Target volume per atom of Fe7Co (P2/m) and the corresponding biaxial strain in the (100) plane

We require the biaxial strain in the (100) plane that brings the volume per atom of Fe7Co (P2/m) to 11.35 Å³ (tolerance 0.02 Å³). Runs were made with VASP 6.6.1 at the PBE level. Only the settings -0.8, 0, +0.8 and +1.6 % are available for calculation.

We began at 0 %, which gives 11.47 Å³.

The value so far is too high. Since stretching a crystal usually gives it more volume, the next setting is -0.8 %, on the side this indicates. It gives 11.36 Å³.

The value falls within tolerance, which concludes the search after two runs.